In this search, the setting that changes is the pressure, and the goal is a lattice parameter c of 7.8238 Å for VMoSi3Ge (Amm2), within 0.0030 Å. All runs use PET-OMAD-S in UPET. Only the following settings can be computed: 0, 1.5, 3 and 4.5 GPa.

The search opens at 0 GPa, with a result of 7.8418 Å. With the current result too high, physics offers a clear hint: pressure usually shortens the lattice parameters. Following that hint, the search moves to 1.5 GPa, which gives 7.8231 Å. This is close enough to the target of 7.8238 Å, so the search stops after two runs.